# A target change in volume per atom sought across bismuth-doped crystals

The question considered is which of 10 bismuth-doped crystals reaches a change in volume per atom of 1.62 %, with a tolerance of 0.10 %. The change in volume per atom is computed candidate by candidate, with PET-OMat-S in UPET. The distance to the site's neighbours of each candidate is known from earlier calculations and is listed below.

\begin{tabular}{lrrr}
\hline
candidate & crystal structure & defect & mean distance to neighbours (Å) \\
\hline
Zn6TeSeS4 & P3m1 & Bi-doped, cell of 48 atoms & 2.676 \\
Si4GeC & P3m1 & Bi-doped, −2\% biaxial strain in the (0001) plane, cell of 24 atoms & 2.626 \\
La2TiPbO6 & R-3 & Bi-doped, cell of 40 atoms & 2.236 \\
SrAlSi & P-6m2 & Bi-doped, cell of 24 atoms & 2.723 \\
In2Si2O7 & C2/m & Bi-doped, cell of 33 atoms & 2.379 \\
CdSnO3 & R32 & Bi-doped, cell of 30 atoms & 2.283 \\
RuO2 & Pa-3 & Bi-doped, cell of 24 atoms & 2.287 \\
ZnCdCu4Sn2S8 & P-42m & Bi-doped, cell of 32 atoms & 2.666 \\
HfTi3C3N & R3m & Bi-doped, cell of 32 atoms & 2.399 \\
SnSiO4 & P-42\_1m & Bi-doped, cell of 24 atoms & 2.194 \\
\hline
\end{tabular}

The choice of candidate is guided by earlier results for bismuth-doped crystals: where the distance to the site's neighbours is larger, the change in volume per atom is mostly smaller. The first candidate is Bi-doped La2TiPbO6, with a change in volume per atom of 4.51 %. To bring the result down, a crystal with a larger distance to the site's neighbours is chosen, namely Bi-doped Si4GeC at 2.626 Å, and it yields 2.46 %. As the result exceeds the target, the next candidate should have a larger distance to the site's neighbours. Bi-doped Zn6TeSeS4, with 2.676 Å, yields 0.05 %. A linear estimate from the last two results places the target near a distance to the site's neighbours of 2.643 Å. The closest remaining candidate is Bi-doped ZnCdCu4Sn2S8, at 2.666 Å, which yields 1.62 %. The result is close enough to 1.62 %, so this is the crystal that was looked for. The search took four runs.